Exercise: at which biaxial strain in the (11-20) plane does the volume per atom of Ru4SiGe3 (R3) reach 13.761 Å³, within 0.030 Å³? Calculations with PET-MAD-S 1.6 in UPET answer this. Runs are possible only at -2, -1, 0, +1 and +2 %.

At 0 %, the first run gives 14.097 Å³.

So far the result is too high, and stretching a crystal usually gives it more volume. This points to −2 %, which gives 13.753 Å³. The result meets the target 13.761 Å³ within the tolerance, so no further run is needed.